# Screening crystals of space group P2/m by band gap

Which of 13 crystals of space group P2/m has a band gap of 1.341 eV, within 0.100 eV? The band gap is calculated with HSE06 in VASP, one candidate at a time. The geometries come from a prior relaxation with PBEsol. The mean atomic mass of each candidate is known in advance:

```
candidate,mean atomic mass (u)
La4N3F3,65.5
BaCaMg4P4,39.9
ZrHf2GeO8,54.1
CaBrCl,51.8
BaCaMg4Sb4,76.2
BaCaMg4Bi4,111.1
Mg4TiSnO8,28.0
Zr6HfRuN8,58.7
BaCaMg4As4,57.4
BaSrMg4Sb4,80.9
NbVO5,32.0
Hf3SiO8,57.6
HfTi3O8,37.5
```

For crystals of space group P2/m, earlier results indicate that the band gap is mostly smaller where the mean atomic mass is higher. The choice of candidates follows this trend.

First, ZrHf2GeO8 is calculated. Its band gap is 4.325 eV.

To bring the value down, BaSrMg4Sb4 is chosen for its higher mean atomic mass of 80.9 u. It yields 1.391 eV.

This value matches the target of 1.341 eV within the tolerance, so the search ends with this crystal.